We require the biaxial strain in the (100) plane that brings the mean nearest-neighbour distance of SrNiSnH (P4/nmm) to 2.430 Å (tolerance 0.002 Å). Runs were made with VASP 6.6.1 at the LDA level. Runs are limited to -2.4, -1.2, 0, +1.2 and +2.4 %, and no intermediate settings are available.

Starting at 0 %, the value obtained is 2.459 Å.

The value so far is too high. Since stretching a crystal usually moves its atoms apart, the next setting is -1.2 %, on the side this indicates. It gives 2.444 Å.

A straight line through the last two runs reaches the target at about -2.3 %. The nearest available setting is -2.4 %, which gives 2.431 Å.

The value falls within tolerance, which concludes the search after three runs.

All calculations referred to above are set out below in the order performed.

| strain (%) | mean nearest-neighbour distance (Å) |
|---|---|
| 0 | 2.459 |
| -1.2 | 2.444 |
| -2.4 | 2.431 |